At which biaxial strain in the (110) plane does Ni3Si (Cu3Au type) have a density of 7.960 g/cm³, within 0.020 g/cm³? The calculations below, done with MACE-MPA-0 in MACE, answer this. Runs are possible only at -2, -1, 0, +1 and +2 %.

Run one, at 0 %: 7.869 g/cm³. The value so far is too low. Since stretching a crystal usually lowers its density, the next run was −1 %, which gave 7.965 g/cm³. This lies within the tolerance of the target, which ends the search.